# Matching a target maximum atomic spin moment within crystals that contain iron

One at a time, candidates from 11 crystals that contain iron are calculated with LDA in GPAW 26.7.0, until one shows a maximum atomic spin moment of 0.8 μB within 0.1 μB. The calculations start from structures that had already been relaxed with rev-vdW-DF2. The candidates and their density of states near the Fermi level, as found in earlier calculations, are as follows.

```
candidate        DOS within 0.2 eV of the Fermi level (states/eV per atom)
FeCuTeSe (Pmm2)                                                       0.83
NbFeTe4 (P2/m)                                                        0.63
NbFeSe4 (P-6m2)                                                       0.72
FeI2 (P-3m1)                                                          1.26
FeCuI4 (Cm)                                                           1.20
MnFeTeSe (Pmm2)                                                       0.69
TaFeTe4 (P-6m2)                                                       0.81
NbFeSe4 (P2/m)                                                        0.54
NbFeS4 (P2/m)                                                         0.58
FeCl2 (R-3m)                                                          0.83
Fe2AsI (P4mm)                                                         0.62
```

In earlier results for crystals that contain iron, density of states near the Fermi level and maximum atomic spin moment have mostly risen together, a higher density of states near the Fermi level going with a larger maximum atomic spin moment. This helps decide which candidate to try.

The search starts with FeI2, whose maximum atomic spin moment comes out as 3.2 μB. That is too high, so a crystal with a lower density of states near the Fermi level comes next: MnFeTeSe, whose density of states near the Fermi level is 0.69 states/eV per atom. It gives 1.9 μB. To bring the value down, a crystal with a lower density of states near the Fermi level is chosen: NbFeSe4 (P2/m), at 0.54 states/eV per atom. It gives 0.8 μB. This crystal is the one that was looked for, so the search ends after three runs.